At which share of In replaced by Al does the mean nearest-neighbour distance of InP (zinc blende) reach 2.474 Å, within 0.010 Å? Calculations with PBE in Quantum ESPRESSO answer this. Only the values 0, 25, 50, 75 and 100 % can be sampled in the calculations.

The search begins at 100 %, which gives 2.384 Å.

Run one used the outermost setting, and the value came out too low. The remaining settings are all on one side. The search moved to 75 %. This run gave 2.413 Å.

The last two runs, joined by a straight line, point to about 22 %. At 25 %, the nearest available setting, the result is 2.469 Å.

This meets the target of 2.474 Å within the tolerance. The search ends.